## Strain along [001] under uniaxial stress and the volume per atom of W2C (Pbcn)

For W2C (Pbcn), the question is which strain along [001] under uniaxial stress gives a volume per atom of 12.458 Å³ within 0.005 Å³. Each run is a PET-MAD-S 1.6 calculation in UPET. The entries for this crystal cover 0, +0.8, +1.6 and +2.4 % and no other settings.

Starting at +1.6 %, the run gives 12.522 Å³.
So far the value is too high. It is known that stretching a crystal usually gives it more volume. Accordingly +0.8 % is tried next and yields 12.490 Å³.
By linear estimate from the last two runs, the target lies near 0.00 %. The run at 0 %, the closest setting available, gives 12.460 Å³.
This value is close enough to 12.458 Å³, so no further runs are needed. Total: three runs.